**Ba2ScNbO6 (Pmm2): finding the biaxial strain in the (010) plane that gives a chosen minimum direct gap**

Which biaxial strain in the (010) plane puts the minimum direct gap of Ba2ScNbO6 (Pmm2) at 1.974 eV, within 0.020 eV? Calculations with r2SCAN in VASP 6.6.1 settle it. Runs are only available at -1.2, 0, +1.2 and +2.4 %.

At 0 % the result is 1.730 eV. That falls short, and the direction isn't clear from one run. At +2.4 % I get 1.971 eV. This is within the tolerance, and the search is done.